# Finding a crystal with a given effective hole mass among crystals of space group Amm2

Goal: among 8 crystals of space group Amm2, find one whose effective hole mass is 0.16 mₑ within 0.02 mₑ. Method: r2SCAN calculations in the unnamed plane-wave code, one candidate after another.

Before choosing, we collect what is already known. Earlier calculations provide the minimum direct gap for each candidate:

| candidate | minimum direct gap (eV) |
|---|---|
| PbP2H5CI3 | 1.7 |
| Na5LiS6 | 2.0 |
| Zn7CdO8 | 0.9 |
| Al2Ga2SbAs3 | 0.5 |
| SnP2H5CI3 | 1.6 |
| Hf2SnPbO6 | 2.9 |
| SrCaTi2O6 | 2.8 |
| GeP2H5CI3 | 1.5 |

For crystals of space group Amm2, earlier results give a useful rule: when the minimum direct gap is larger, the effective hole mass is mostly larger too. The choice below follows this rule.

Starting with Zn7CdO8, we obtain 0.45 mₑ. Too high. Following the rule of thumb, we pick Al2Ga2SbAs3, with a smaller minimum direct gap of 0.5 eV. The result is 0.17 mₑ. The result lies within the tolerance around the target, which makes this crystal the answer to the search.